## Setting the volume per atom of ZnCd3Se4 (P-43m) by means of the share of Se replaced by Te

Calculations with SevenNet at the SevenNet-0 level were used to find the share of Se replaced by Te for which the volume per atom of ZnCd3Se4 (P-43m) lies within 0.3 Å³ of 30.7 Å³. I could run the calculations only at the following settings: 0, 25, 50, 75 and 100 %.

At 25 %, the first calculation yielded 29.7 Å³. The value was too low. Since one run alone does not indicate the direction, a second run followed at 0 %, giving 28.3 Å³. A straight line through the last two runs reaches the target at about 43 %. The nearest available setting is 50 %, and it gave 31.3 Å³. The search ended without a match. The target of 30.7 Å³ falls between the results for the neighbouring settings 25 % and 50 %, but both lie outside the tolerance. I report 50 % as the closest, at 31.3 Å³, and linear interpolation places the target near 41 %.

The table below collects each of these runs in chronological order.

```
share replaced (%)  volume per atom (Å³)
25                                  29.7
0                                   28.3
50                                  31.3
```